Target: a mean nearest-neighbour distance of 1.613 Å, within 0.070 Å, among 15 crystals of three elements. Method: r2SCAN+D3(BJ) in VASP 6.6.1, one candidate per run. For every candidate, the mean atomic mass is known in advance:

```
candidate  structure  mean atomic mass (u)
Nd2SeO2        P-3m1                    80
GeSeS           P2/m                    61
Ba2AuP       Heusler                   126
CsRb2I3        P-3m1                   114
ZrHfS4          C2/m                    66
YTaS6             Pm                    58
B7SbP8          Pmm2                    28
HfTeSe          P3m1                   128
W4SeS7            Cm                    87
B4SbN3         P-6m2                    26
AlB7N8            Cm                    13
TiNbS4         P-3m1                    45
Al3InSe4          Cm                    64
NbSbC2        P6_3mc                    60
B2PN            Amm2                    17
```

Among crystals of three elements, a higher mean atomic mass has mostly gone together with a larger mean nearest-neighbour distance in earlier results. The search uses this as a guide.

The first candidate is W4SeS7, with a mean nearest-neighbour distance of 2.414 Å.

The value is too high, so the search turns to a lower mean atomic mass: TiNbS4, at 45 u, gives 2.443 Å.

The result for TiNbS4 moved away from the target, against the rule of thumb, so the mean atomic mass is not all that counts. The search continues. Since the value is too high, the next crystal should have a lower mean atomic mass. The choice is AlB7N8, at 13 u, and it yields 1.457 Å.

The straight line through the two latest results reaches the target at a mean atomic mass near 18 u, so B2PN, at 17 u the nearest remaining choice, is calculated next. It gives 1.578 Å.

The deviation is within the tolerance. The crystal sought has therefore been found after four runs.